The question now is at which share of Ge replaced by Si the density of Mg2Ge (antifluorite) reaches 2.19 g/cm³, to within 0.06 g/cm³. I answer it with r2SCAN calculations in VASP. For this question I work with the settings 0, 25, 50, 75 and 100 % only, because those are the ones at which a run can be done.

The first run, at 25 %, gives 2.86 g/cm³. That is too high, and a single run does not tell me which way to go, so I try 75 % next. This gives 2.30 g/cm³. The last step went the right way but not far enough, so I go on to 100 %. This gives 2.01 g/cm³. I cannot reach 2.19 g/cm³ with the settings available. The neighbours 75 % and 100 % bracket it without either being within the tolerance. My best choice is 75 %, with 2.30 g/cm³, and a straight line between the two results suggests about 84 %.